Goal: find the pressure at which the density of Si4SnC5 (I-4m2) reaches 4.54 g/cm³, within 0.01 g/cm³. Calculations with PBEsol in GPAW are used to answer this. Available settings for the runs: 0, 5, 10 and 15 GPa, and no others.

Run 1, at 0 GPa, comes out at 4.25 g/cm³. Result too low at this point. It is known that pressure raises the density. Following that, 10 GPa was tried and gave 4.45 g/cm³. Fitting a straight line to the last pair of runs points to about 14.5 GPa. At 15 GPa, the nearest setting on offer, the result is 4.54 g/cm³. Close enough to 4.54 g/cm³. Done after three runs.